**Adjusting the biaxial strain in the (0001) plane to reach a target density in SiGe2Pb (P3m1)**

At which biaxial strain in the (0001) plane does the density of SiGe2Pb (P3m1) reach 5.920 g/cm³? We allow a tolerance of 0.010 g/cm³ and find the answer with PBE calculations in Quantum ESPRESSO. We cannot choose any setting we like here. The only ones we can run are -1.6, -0.8, 0, +0.8 and +1.6 %.

To start, we run the calculation at 0 %. It gives 5.793 g/cm³. The value so far is too low. We know that stretching a crystal usually lowers its density, so the next setting should lie on the side this points to. We try -1.6 %, which gives 5.920 g/cm³. We have reached 5.920 g/cm³ within the tolerance, and the search ends here.